Which of 10 crystals of space group P-6m2 has an elastic constant C44 of 28 GPa, to within 3 GPa? The elastic constant C44 is calculated for one candidate after another with PET-OMat-S in UPET. From earlier calculations, mean nearest-neighbour distance is already known for each candidate:

| candidate | mean nearest-neighbour distance (Å) |
|---|---|
| Sr2AgAuP2 | 2.79 |
| Cs2SnPCl | 3.15 |
| GaAg6Sn | 2.95 |
| Co3Cu | 2.46 |
| Sr2AgAuSb2 | 3.01 |
| Li2VZnO4 | 1.93 |
| Na2LiCuS2 | 2.54 |
| Ge3Pb | 2.56 |
| TaV4N5 | 2.09 |
| TiNi6Si4 | 2.30 |

For crystals of space group P-6m2, earlier results indicate that elastic constant C44 mostly falls where mean nearest-neighbour distance is larger. The search uses this to pick candidates.

Starting with Sr2AgAuSb2, the calculation gives 20 GPa.

The value lies below the target. A candidate with a smaller mean nearest-neighbour distance is needed. GaAg6Sn, at 2.95 Å, gives 10 GPa.

Contrary to the rule of thumb, the value for GaAg6Sn lies further off, so mean nearest-neighbour distance does not settle everything. The search goes on from here. Since the result is too low, Sr2AgAuP2 is chosen next for its smaller mean nearest-neighbour distance of 2.79 Å, and it gives 29 GPa.

That matches 28 GPa closely enough, so the search stops after three runs.